The biaxial strain in the (100) plane at which the strain normal to the plane of Co3NiCu4 (C2) reaches 0.6 % within 0.1 % is sought. It is determined by MACE-MPA-0 calculations with MACE. Calculations can be carried out only at -1, -0.5, +0.5 and +1 %.

At −0.5 %, a value of 0.3 % is obtained. It is known that a crystal that is stretched in a plane usually gets thinner across it. With the current value too low, −1 % was therefore chosen next, and 0.6 % was obtained. With this, 0.6 % is matched within the tolerance after two runs, and the search is closed.